Searching among crystals that contain indium for a chosen maximum zone-centre phonon frequency without LO shift

Calculations with SevenNet-l3i5 in SevenNet are made one candidate at a time, to find which of 12 crystals that contain indium has a maximum zone-centre phonon frequency without LO shift of 639.9 cm⁻¹, within 20.0 cm⁻¹.

Each candidate's bulk modulus has been calculated before, and the values are listed below.

| candidate | bulk modulus (GPa) |
|---|---|
| Lu3GaInN5 (R3m) | 192.1 |
| In2Cu2SeS3 (C2) | 61.7 |
| ScInCu2O4 (P-3m1) | 126.0 |
| YGaIn2N4 (I-4) | 136.5 |
| AlIn6Sb7 (R3) | 38.0 |
| InAuTeSe (P3m1) | 44.0 |
| In5Ni6Pd (Imm2) | 113.9 |
| In2AsP (Pm) | 52.0 |
| GaInSb2 (R-3m) | 48.5 |
| GaInBiP (Cm) | 46.2 |
| ZnIn2O4 (spinel) | 140.9 |
| AlInCdO4 (R3m) | 150.7 |

Guided by earlier results for crystals that contain indium, the search relies on the finding that those with a higher bulk modulus mostly show a higher maximum zone-centre phonon frequency without LO shift.

The first candidate is AlIn6Sb7, and its maximum zone-centre phonon frequency without LO shift comes out as 256.9 cm⁻¹.

Since the value is below the target, YGaIn2N4 follows, its bulk modulus of 136.5 GPa being higher. It returns 575.5 cm⁻¹.

A straight line through the last two results puts the target at a bulk modulus of about 156.4 GPa. Of the candidates left, AlInCdO4 comes nearest (150.7 GPa), and it gives 652.9 cm⁻¹.

This is the crystal the search was looking for, found after three runs.